A screen of films that contain niobium by density of states near the Fermi level

Among 9 films that contain niobium, one was sought with a density of states near the Fermi level of 0.79 states/eV per atom, within 0.01 states/eV per atom. The PBEsol calculations, run in the unnamed plane-wave code, took one candidate at a time.

Earlier calculations had already given the mean nearest-neighbour distance of each candidate, as listed below.

```
candidate	crystal structure	film	mean nearest-neighbour distance (Å)
Nb5Cd9Pb6(111)	–	12 Å, Pb at the surface	2.9533
Nb2AlN3(100)	C2/m	14.0 Å	2.0380
NbS(11-20)	NiAs type	6.5 Å	2.4120
NbWCN(11-20)	P3m1	5.8 Å	2.0768
Ta4NbC4(001)	I4/m	4.4 Å	2.1410
MgNbPt2(110)	P4/mmm	4.0 Å	2.6913
Ta3Nb2C5(110)	–	8 Å, Nb at the surface	2.1391
Ta2NbV2Si2Ge2(001)	–	13 Å, V at the surface	2.5868
NbVC2(11-20)	P-6m2	7.3 Å	2.0199
```

This rule held for films that contain niobium in earlier results: those with a larger mean nearest-neighbour distance mostly had a higher density of states near the Fermi level. It shaped the order of the search. The search began with Ta3Nb2C5(110), which gave 0.49 states/eV per atom. With the result too low, the next pick was MgNbPt2(110), whose mean nearest-neighbour distance was larger at 2.6913 Å. It gave 0.79 states/eV per atom. This was the crystal in question, since its value lay within the tolerance of the target.